# Finding the biaxial strain in the (001) plane that gives MgSn5O6 (P4mm) a chosen density

Let's find the biaxial strain in the (001) plane at which the density of MgSn5O6 (P4mm) hits 5.629 g/cm³, within 0.010 g/cm³. We use VASP with r2SCAN+D3(BJ) for each run. The settings we can run are -2, -1, 0, +1 and +2 %, and those are the only ones available to us.

A first run at 0 % gives 5.712 g/cm³. The result is too high. It helps to recall that stretching a crystal usually lowers its density. Following that, we try +2 %, which gives 5.596 g/cm³. If we draw a straight line through the last two points, it hits the target near +1.4 %. So we run at +1 %, the closest available setting, and get 5.651 g/cm³. We end up with +1 % and +2 %, two neighbouring settings whose results bracket 5.629 g/cm³ without either falling within the tolerance. The closer one is +1 %, at 5.651 g/cm³. A straight line between them crosses the target at about +1.4 %.

For reference, the table collects all of those runs in sequence.

```
strain (%),density (g/cm³)
0,5.712
2,5.596
1,5.651
```